Out of 10 films that contain gallium, I wanted one whose ionisation energy came to 6.2 eV within 0.1 eV. I ran r2SCAN calculations in GPAW, one candidate after another.

The band gap of each candidate was already known from earlier calculations:

```
candidate,crystal structure,film,band gap (eV)
AlGa2Sb3(11-20),P3m1,4.4 Å,1.39
GaInS3(100),C2/m,8.0 Å,1.95
Al2GaInSb4(010),Cm,11.0 Å,0.85
GaAs(10-10),wurtzite,6.9 Å,1.48
GaIn3Sb2As2(010),Cm,11.0 Å,0.78
GaAlAs2(11-20),R3m,10.1 Å,1.13
AlGa2Sb2As(11-20),P3m1,8.5 Å,1.08
Ga2SeS(100),Pmn2_1,9.3 Å,1.43
AgGaS2(110),I-42d,8.2 Å,2.14
Ga2InSbAs2(100),Imm2,4.2 Å,1.58
```

For films that contain gallium, a larger band gap had mostly gone with a higher ionisation energy in earlier results. I chose candidates with that in mind.

First I calculated Ga2InSbAs2(100). Its ionisation energy was 5.3 eV. The result fell short, so the next pick was AgGaS2(110), which has a larger band gap (2.14 eV). That gave 6.2 eV. The result was within the tolerance, so the search among the crystals ended here after two runs.